Which of 14 crystals of space group P3m1 that contain silver has an elastic constant C13 of 54.3 GPa, within 2.0 GPa? The elastic constant C13 is calculated with SevenNet-0 in SevenNet 0.13.0, one candidate at a time. Earlier calculations supply the following values of volume per atom:

```
candidate  volume per atom (Å³)
AgPt2Ru                   15.73
ScAgS2                    21.09
CuAg2Sn                   18.72
InAg2Au                   19.69
Zr2Cu3Ag                  17.39
Ti2CuAg                   16.34
InAgAuPd                  21.27
Ta2Cu3Ag                  15.48
Al3NiAg                   15.80
InNi2AgBi                 18.77
In2NiAgPd                 18.52
CuAgCl2                   23.02
LiGa2AgO4                 12.71
Al3CuAg                   16.61
```

Earlier results for crystals of space group P3m1 that contain silver show that those with a larger volume per atom mostly have lower values of elastic constant C13. This guides the choice.

For InAg2Au, the first candidate, the elastic constant C13 is 73.5 GPa. The value is too high, so InAgAuPd is tried next for its larger volume per atom of 21.27 Å³. It gives 71.2 GPa. This is more than the target, which points toward a larger volume per atom. CuAgCl2, with 23.02 Å³, gives 39.3 GPa. For a target of 54.3 GPa, the search rule and the results so far narrow the volume per atom to between 21.27 Å³ and 23.02 Å³. No untried candidate lies in this interval, so the search stops here. The closest result remains 39.3 GPa, for CuAgCl2.